I want to find the thickness of a hydrogen-capped film with (0001) faces at which the minimum direct gap of Si (P6_3/mmc) reaches 1.28 eV, within 0.02 eV, using PBE calculations in Quantum ESPRESSO. I can only run the calculations at 6.3, 9.5, 12.6 and 15.8 Å.

First setting tried: 9.5 Å. Result: 1.41 eV. That is too high, and one run does not tell me which way to go, so I made a second run at 12.6 Å. It gives 1.27 eV. That matches 1.28 eV within tolerance. Done.